## Tuning the maximum gap near the Fermi level of Al3InSb4 (P-43m) through the share of Sb replaced by Ge

My goal was a maximum gap near the Fermi level of 0.697 eV for Al3InSb4 (P-43m), within 0.006 eV, by adjusting the share of Sb replaced by Ge. I did the calculations in GPAW 26.7.0 at the PBEsol+D3(BJ) level. All structures had been relaxed with r2SCAN first, and I used them as they were. Any run I do has to be at one of 0, 6.25, 12.5 and 25 %, as no other settings are possible.

I started at 6.25 % and got 0.789 eV.
Since the value was too high and one run says nothing about the direction, I checked 12.5 % too and found 0.757 eV.
Following a straight line through the last two results, I expected the target near 24.2 %. So I tried 25 %, the nearest setting, and got 0.697 eV.
Close enough to the target, so I stopped here.